Target: an in-plane stress of 0.7 GPa for SiO2 (C222_1), within 0.2 GPa, set by biaxial strain in the (001) plane. Runs use BKS in LAMMPS. Calculations are available only at -2, -1, +1 and +2 %.

First run: −2 %, with −1.2 GPa. With the value too low and given that more stretching needs more tensile stress, the next run uses −1 %. It gives −0.6 GPa. A linear estimate from the last two runs puts the target near +1.2 %. The closest setting available is +1 %, which gives 0.7 GPa. The target 0.7 GPa is met within the tolerance, which ends the search after three runs.